We want to find the biaxial strain in the (010) plane at which Ga2AsP (Cm) has a band gap of 0.79 eV, give or take 0.03 eV. To get there, we run BLYP in VASP. For the structures, we started from ones relaxed with r2SCAN. Keep in mind that the choices are 0, +1, +2 and +3 %. We can't do a run at any other setting.

We start at 0 % and get 0.98 eV.

Too high on the first try, and that was at the end of the range, so there is nothing further in that direction. We go to +1 %, which comes out at 0.78 eV. That's within the tolerance of the target, so we can stop here.